Calculations with r2SCAN in VASP are used to find which of 16 crystals that contain hafnium has a formation energy of -0.861 eV/atom to within 0.100 eV/atom, treating one candidate at a time.

The mean nearest-neighbour distance of each candidate is known from earlier calculations and is listed below.

| candidate | structure | mean nearest-neighbour distance (Å) |
|---|---|---|
| ZrHfC2 | P4/mmm | 2.3366 |
| Zr3HfTi2N6 | Amm2 | 2.1867 |
| MgHf2O5 | Cmcm | 2.0083 |
| HfNb2 | cubic Laves | 2.9140 |
| HfTi2SiO8 | C2/m | 1.8649 |
| Hf3VC2N2 | R3m | 2.1968 |
| ZrHfGe2O6 | P4mm | 2.0441 |
| ZrHfTi2Si4Ge4 | C222 | 2.6277 |
| HfVW2O8 | P-4m2 | 1.9708 |
| ZrHfPb2O6 | I4mm | 2.1340 |
| Zr2HfSiO8 | C222 | 1.9126 |
| HfTiSi2 | P2_1/m | 2.5238 |
| HfSiO4 | P2 | 1.7019 |
| HfSnPb2O6 | P4/mmm | 2.2114 |
| Hf2AlC | P6_3/mmc | 2.4428 |
| HfNb2VN4 | Pmm2 | 2.1597 |

For crystals that contain hafnium, the formation energy is mostly higher where the mean nearest-neighbour distance is larger, according to earlier results. This relation informs the selection. The first calculation concerns ZrHfGe2O6. Its formation energy comes out at -2.478 eV/atom. The result lies below the target. Moving to a larger mean nearest-neighbour distance, the next candidate is Hf2AlC (2.4428 Å), which gives -0.818 eV/atom. With this result inside the tolerance, the search identifies this crystal as the one sought.